The task is to find the thickness of a film with (111) faces that gives Fe (bcc) a net spin moment per atom of 2.67 μB within 0.01 μB. Each run is a PBE calculation in VASP 6.6.1. The set of possible settings is fixed: 4.1, 5.7, 7.4 and 9 Å.

Starting at 4.1 Å, the result is 2.70 μB. The first result, taken at the outermost setting, exceeded the target. The search can only move one way from there, so 7.4 Å followed, giving 2.57 μB. The target is bracketed by 4.1 Å and 7.4 Å. A run at 5.7 Å, in between, gives 2.67 μB. With this result inside the tolerance, the search is complete after three runs.